Which of 10 crystals that contain oxygen has a minimum direct gap of 6.207 eV, within 0.200 eV? We calculate the minimum direct gap for one candidate at a time, with PBE+D3(BJ) in VASP 6.6.1.

We already know the formation energy of every candidate from earlier calculations. Here they are.

| candidate | formation energy (eV/atom) |
|---|---|
| BiClO (P4/nmm) | -1.40 |
| MgSiO3 (R-3) | -2.84 |
| AgSbH4O4 (P2/m) | -0.81 |
| KYTaInO6 (P4mm) | -2.56 |
| BNO2 (Pmm2) | -0.72 |
| SiO2 (P3_121) | -2.83 |
| Al2SbPO8 (P222) | -1.94 |
| AsHO3 (R-3) | -0.83 |
| SnO2 (CdI2 type) | -1.56 |
| LiBiSO (P4/nmm) | -1.25 |

Earlier data on crystals that contain oxygen show a trend. Those with a higher formation energy mostly have a smaller minimum direct gap. We let this trend guide the search.

First we calculate SnO2. We get 1.834 eV. The result lies below the target. The next candidate needs a lower formation energy. We take SiO2 (-2.83 eV/atom) and get 6.098 eV. This is within the tolerance of the target, and the search stops after two runs.